# Estimated Vickers hardness among crystals of three elements

We search 11 crystals of three elements for an estimated Vickers hardness of 24.3 GPa, within 0.9 GPa. The calculations use GFN1-xTB in tblite. One candidate is done at a time. We start from known values. Earlier calculations give the following bulk modulus for the candidates:

| candidate | bulk modulus (GPa) |
|---|---|
| SiGeC6 (P-4m2) | 302.8 |
| Al5P4N (R3m) | 72.0 |
| In3AsP2 (C222) | 62.4 |
| B3P2N (Imm2) | 207.9 |
| Si3GeSn2 (Imm2) | 73.0 |
| AlGa2As3 (P3m1) | 57.4 |
| Si4GeC5 (I-4m2) | 196.8 |
| AlGa5As6 (P3m1) | 46.7 |
| Al2AsP (P3m1) | 68.4 |
| B8P7N (P3m1) | 177.3 |
| B4P3N (Cm) | 187.2 |

Earlier data on crystals of three elements help here. Those with a higher bulk modulus tend to have a higher estimated Vickers hardness. So the bulk modulus points to the next candidate.

Start with AlGa5As6. Result: 4.0 GPa. The result is below the target. So the next pick is B3P2N, with a higher bulk modulus of 207.9 GPa. It gives 25.6 GPa. From the last two results, a straight line gives a bulk modulus of about 198.2 GPa. The candidate Si4GeC5, at 196.8 GPa, is nearest. It gives 19.9 GPa. After three runs, no crystal was found. The wanted crystal should have a bulk modulus from 196.8 GPa to 207.9 GPa. This follows from the results and from the rule that guided the search. None of the remaining candidates falls in that window. The nearest value came from B3P2N: 25.6 GPa.